A search over pressure for the wanted volume per atom of Al5GaAs3P3 (P3m1)

Here is the question. At which pressure does the volume per atom of Al5GaAs3P3 (P3m1) reach 21.337 Å³, within 0.050 Å³? We answer it with r2SCAN calculations in VASP 6.6.1. Nothing between the listed points is computed. The available settings are 0, 1, 2 and 4 GPa.

Start with 0 GPa. The value comes out at 21.614 Å³. Right now we are too high. From physics, pressure lowers the volume per atom. So the next run should use 1 GPa. That run gives 21.360 Å³. This meets the target 21.337 Å³ within the tolerance. No more runs are needed.